This search looks for a work function of 4.55 eV, within 0.04 eV, among 11 films that contain antimony, calculating one candidate at a time with PBEsol in the unnamed plane-wave code.

For each candidate, the mean nearest-neighbour distance from earlier calculations is as follows:

| candidate | crystal structure | film | mean nearest-neighbour distance (Å) |
|---|---|---|---|
| V2SbTeS(010) | P2_1/m | 9.9 Å | 2.4173 |
| Ga3Sb2N(100) | I-4m2 | 3.9 Å | 2.2471 |
| DyNiSb(110) | half-Heusler | 4.4 Å | 2.5246 |
| ThSb2(100) | P4/nmm | 6.5 Å | 3.0888 |
| MnCoSb4(110) | P2/m | 11.4 Å | 2.4954 |
| LaSb(001) | rock salt | 13.1 Å | 3.1877 |
| MnPtSb2(11-20) | – | 8 Å, Pt at the surface | 2.6472 |
| MnSb(11-20) | NiAs type | 8.0 Å | 2.6507 |
| AgSbSe(010) | Pnma | 10.7 Å | 2.5629 |
| AuSn2Sb2(010) | Aea2 | 13.1 Å | 2.7537 |
| InAu3BiSb(010) | P2_1/m | 8.2 Å | 2.7786 |

Among films that contain antimony, earlier results link a larger mean nearest-neighbour distance to a smaller work function in most cases. The search uses this. The search starts with LaSb(001), which gives 3.86 eV. Since the result lies below the target, InAu3BiSb(010) comes next, with a smaller mean nearest-neighbour distance of 2.7786 Å. Its value is 4.07 eV. A smaller mean nearest-neighbour distance should raise the result, so MnCoSb4(110) (2.4954 Å) follows and gives 4.53 eV. That matches the target of 4.55 eV, so this is the crystal sought. The search ends after three runs.